## Finding the biaxial strain in the (001) plane that gives ZrTi2MoC4 (C2/m) a chosen volume per atom

This section determines the biaxial strain in the (001) plane that brings the volume per atom of ZrTi2MoC4 (C2/m) to 10.700 Å³ within 0.010 Å³. The calculations use PBE in Quantum ESPRESSO 7.5. We can run the calculation only at -1.5, -1, -0.5 and 0 %.

The first run, at 0 %, gives 10.861 Å³. So far the value is too high. Given that stretching a crystal usually gives it more volume, the search turns to -0.5 %, where the calculation yields 10.782 Å³. Drawing a straight line through the last two results, we expect the target at about -1.02 %. The nearest setting we can use is -1 %, which yields 10.703 Å³. This meets the target 10.700 Å³ within the tolerance and ends the search after three runs.